Finding the biaxial strain in the (0001) plane that gives LaGaO3 (R-3c) a chosen density

This section looks for the biaxial strain in the (0001) plane at which LaGaO3 (R-3c) has a density of 7.224 g/cm³. A deviation of 0.020 g/cm³ is allowed. The calculations use PBEsol in VASP. The set of possible settings is 0, +1.2, +2.4 and +3.6 %, and no others can be run.

The first run, at 0 %, gives 7.283 g/cm³. So far the result is too high. Since stretching a crystal usually lowers its density, the next setting should be +2.4 %. The run with +2.4 % gives 7.054 g/cm³. The runs at 0 % and +2.4 % enclose the target. The setting +1.2 % lies between them. There the result is 7.168 g/cm³. Between 0 % and +1.2 % there is no further setting. The target of 7.224 g/cm³ lies between their two results. Still, both are outside the tolerance. Of the two, +1.2 % comes closest with 7.168 g/cm³. A linear estimate gives about +0.6 % for the target.